Which of 12 single layers has an electron affinity of 3.137 eV, within 0.090 eV? Candidates are calculated one after another with revTPSS in VASP 6.6.1. Prior to these calculations, the structures had been relaxed with r2SCAN. For each candidate, the band gap from previous calculations is shown in the table below.

| candidate | band gap (eV) |
|---|---|
| ZrSeS | 0.723 |
| Zn3CoBr8 | 1.225 |
| Zr4TeSe3S4 | 0.386 |
| Sc4Te3Se3 | 0.573 |
| CdMoSeO6 | 3.515 |
| Zn3CdBr8 | 3.727 |
| AlTe | 2.037 |
| CaMg2Cl6 | 5.844 |
| CrCl3 | 2.297 |
| Al2TeSe | 2.064 |
| FeCl3 | 0.959 |
| YCl3 | 5.284 |

In choosing among the candidates, use is made of the observation that, for single layers, a larger band gap mostly goes with a smaller electron affinity. First, Al2TeSe is calculated. Its electron affinity is 3.291 eV. The result is too high. CdMoSeO6, whose band gap is larger at 3.515 eV, follows and gives 4.978 eV. The result for CdMoSeO6 moved away from the target, against the rule of thumb, so the band gap is not all that counts. The search is continued. Since the value is too high, CaMg2Cl6 is calculated next for its larger band gap of 5.844 eV. The result is 2.478 eV. From a straight line through the two latest results, a band gap of about 5.230 eV is expected. Of the remaining crystals, YCl3 (5.284 eV) is nearest, giving 3.187 eV. This matches 3.137 eV within the tolerance, so the search is concluded with this crystal.